This section follows a search among 11 crystals of three elements for a band gap of 1.4 eV, within 0.1 eV, in which the candidates are calculated one at a time with TASK in GPAW 26.7.0. The crystal structures used here had been relaxed beforehand with r2SCAN. The mean atomic mass is already known for every candidate and is listed in the table below.

| candidate | structure | mean atomic mass (u) |
|---|---|---|
| SrTiO3 | I4/mcm | 36.70 |
| CuInS2 | I-42d | 60.62 |
| CaCo2S4 | spinel | 40.88 |
| NiSnO3 | R-3 | 45.08 |
| MnCdTe2 | Cm | 105.64 |
| TiGeO4 | Cmmm | 30.75 |
| SiGeO4 | Cmmm | 27.45 |
| Zr2N2O | I4/mmm | 45.29 |
| AgSbO3 | R-3 | 55.53 |
| SrMnO3 | P6_3/mmc | 38.11 |
| ZnSiN2 | Pna2_1 | 30.37 |

Earlier results for crystals of three elements show that those with a higher mean atomic mass mostly have a smaller band gap. This guides the choice among the candidates.

1. We begin with CuInS2, for which the calculation gives 0.9 eV.
2. To raise the result, a crystal with a lower mean atomic mass is chosen, namely Zr2N2O at 45.29 u, and it yields 2.5 eV.
3. A linear estimate through the last two points gives a mean atomic mass of about 55.83 u for the target. The remaining candidate closest to this is AgSbO3, with 55.53 u, and the calculation gives 1.4 eV.

With this value inside the tolerance, the crystal in question has been found.